Sought here is the biaxial strain in the (100) plane at which Hf2CoNi3Si4 (C222) attains a volume per atom of 13.361 Å³, within 0.010 Å³, as calculated with SevenNet-l3i5 in SevenNet. For this search, the permitted settings are -2.25, -1.5, -0.75 and 0 % and no others.

At -1.5 %, the first run gives 13.424 Å³. It is known that stretching a crystal usually gives it more volume. As the current value is too high, the next setting is -2.25 %, and it gives 13.354 Å³. With this, the search is complete after two runs.